This search covers 10 crystals that contain arsenic. We seek a mean nearest-neighbour distance of 2.512 Å within 0.010 Å. Each candidate is calculated in turn with SCAN in VASP.

We already know the mean atomic mass of all candidates. The table shows it.

\begin{tabular}{lrr}
\hline
candidate & structure & mean atomic mass (u) \\
\hline
Ga4AsN3 & P-43m & 49.48 \\
GaInAs2 & P-4m2 & 83.60 \\
CdSiAs2 & I-42d & 72.58 \\
MoAs & WC type & 85.44 \\
AlAuAsCl & R3m & 83.58 \\
Ga4In2As3P3 & Cm & 68.85 \\
Al2GaAs3 & I-4m2 & 58.08 \\
GaAlAs2 & R3m & 61.64 \\
InAs & P4/mmm & 94.87 \\
Al4SbAs3 & Amm2 & 56.81 \\
\hline
\end{tabular}

In earlier results for crystals that contain arsenic, a larger mean nearest-neighbour distance mostly comes with a higher mean atomic mass. Candidates are chosen with this in mind.

First, AlAuAsCl: the mean nearest-neighbour distance is 2.273 Å.

Since this is too low, a crystal with a higher mean atomic mass is taken next: MoAs, with a mean atomic mass of 85.44 u, which gives 2.535 Å.

This is too high, so a crystal with a lower mean atomic mass is next: GaInAs2, with 83.60 u. It gives 2.517 Å.

This crystal is the one sought, and the search stops.